## Searching crystals that contain gallium for a chosen effective electron mass

Among 8 crystals that contain gallium, one with an effective electron mass of 0.30 mₑ, within 0.01 mₑ, is wanted. The calculations are done with rev-vdW-DF2 in CP2K, candidate by candidate. For the structure relaxation, PBE was used, which is not the method behind the values shown here. For each candidate we already have the minimum direct gap from previous calculations:

```
candidate,structure,minimum direct gap (eV)
YGa5N6,C2/m,1.097
Ga3As2P,Cm,0.403
YAl4GaN6,Cm,2.942
Sc2GaInCd2O8,C2/m,1.825
AlGa2BN4,Cm,2.643
Ga5InN6,R3,1.103
Ga4P3N,P-4m2,0.407
Al3GaIn2P2N4,P1,1.413
```

We can narrow the search with a trend seen in earlier results for crystals that contain gallium: those with a larger minimum direct gap mostly also have a larger effective electron mass.

1. We begin with Ga4P3N. Its effective electron mass comes out as 0.07 mₑ.
2. Too low. The next choice is AlGa2BN4, with a larger minimum direct gap of 2.643 eV, and it yields 0.29 mₑ.

The search ends here, as this crystal matches what we were looking for.